Among 14 crystals that contain boron, we want one with a volume per atom of 17.17 Å³, give or take 0.60 Å³. The calculations use PBEsol in VASP 6.6.1 and treat one candidate per run.

We already have the mean atomic mass for all candidates, as listed here.

| candidate | structure | mean atomic mass (u) |
|---|---|---|
| Al4GaB3Sb8 | Cm | 74.01 |
| TiNbB4 | Immm | 30.67 |
| ScGa2InB4N8 | C2 | 28.41 |
| YSc2B2N5 | Immm | 27.05 |
| GaB2P3 | Imm2 | 30.71 |
| LiGeBO4 | I-4 | 22.05 |
| Cr2B | I4/mcm | 38.27 |
| B6As | R-3m | 19.97 |
| YGa3B3 | R3m | 47.21 |
| NaBBr4 | Cmcm | 58.90 |
| MnWMoB2 | Cmmm | 71.27 |
| Nb2BS | P6_3/mmc | 57.17 |
| Al2B3N5 | Cm | 15.64 |
| CrMo2B12 | Immm | 24.91 |

Earlier results for crystals that contain boron show that those with a higher mean atomic mass mostly have a larger volume per atom. This guides which candidate to try next.

Our first calculation, for Cr2B, gives a volume per atom of 9.12 Å³. The result is below the target. We move to a crystal with a higher mean atomic mass, NaBBr4 at 58.90 u, and obtain 30.16 Å³. A linear estimate based on the last two results points to a mean atomic mass of about 46.16 u. The nearest candidate still available is YGa3B3, with 47.21 u. It gives 16.78 Å³. This crystal therefore meets the target of 17.17 Å³, and the search is complete after three runs.